**A crystal with a specified density from among crystals of space group R3m**

To find a crystal among 14 crystals of space group R3m with a density of 8.378 g/cm³ (within 0.400 g/cm³), candidates were calculated one after another at the PET-OMAD-S level using UPET 0.3.1.

The table below gives the known mean atomic mass for all candidates.

```
candidate   mean atomic mass (u)
TaNbC2                      74.5
Ta4C3                      108.5
AlInBi2                    139.9
HfTiCN                      63.1
Al8As5P3                    42.7
Si5Ge4Sn                    55.0
Hf2TiNbN4                   69.2
NbVCN                       42.5
W3Mo4                      133.6
SnPbO2                      89.5
Ta3W2Si2C3                 100.3
YAlN2                       36.0
SrCaNCl                     44.3
KClO3                       24.5
```

Since earlier results for crystals of space group R3m show that a higher mean atomic mass mostly goes with a higher density, the candidates are chosen with this in mind.

For the first candidate, Al8As5P3, the calculation gives 3.233 g/cm³. Since the result falls short of the target, we moved to a higher mean atomic mass and calculated SnPbO2 (89.5 u), obtaining 8.210 g/cm³. The search therefore ends with this crystal, which is the one that was sought.